A wanted substitution energy and where to find it among indium-doped crystals that contain carbon

We now ask which of 12 indium-doped crystals that contain carbon has a substitution energy of 2.347 eV, within 0.200 eV, calculating the substitution energy for one candidate at a time with r2SCAN in the unnamed code.

Before starting, we list the distance to the site's neighbours of each candidate, which is known from earlier calculations.

\begin{tabular}{lrrr}
\hline
candidate & crystal structure & defect & mean distance to neighbours (Å) \\
\hline
TaC & rock salt & In-doped, cell of 54 atoms & 2.297 \\
SiGe6C & P3m1 & In-doped, cell of 32 atoms & 2.527 \\
CuBC4N4 & P-43m & In-doped, cell of 40 atoms & 2.071 \\
SiC & P6\_3mc & In-doped, cell of 32 atoms & 2.119 \\
Si8GeC7 & Pm & In-doped, cell of 32 atoms & 2.190 \\
Si2GeSnC2 & P3m1 & In-doped, cell of 36 atoms & 2.189 \\
Si4GeSnC4 & Cm & In-doped, cell of 30 atoms & 2.195 \\
Si9GeC2 & Cm & In-doped, cell of 24 atoms & 2.175 \\
Si6GeC5 & Pmm2 & In-doped, cell of 48 atoms & 2.187 \\
Al4C3 & R-3m & In-doped, cell of 63 atoms & 2.064 \\
Si5Ge5SnC & Pm & In-doped, cell of 24 atoms & 2.537 \\
Ti3AlC & Pm-3m & In-doped, cell of 35 atoms & 3.002 \\
\hline
\end{tabular}

Since earlier results for indium-doped crystals that contain carbon mostly pair a larger distance to the site's neighbours with a lower substitution energy, we can use the distance to the site's neighbours to steer the search among these candidates.

The search opens with In-doped Si8GeC7, whose calculated substitution energy is 0.825 eV.

To raise the result, a candidate with a smaller distance to the site's neighbours is selected: In-doped Al4C3 (2.064 Å), giving 2.255 eV.

Since this is within the tolerance of the target, this crystal is the one we were looking for.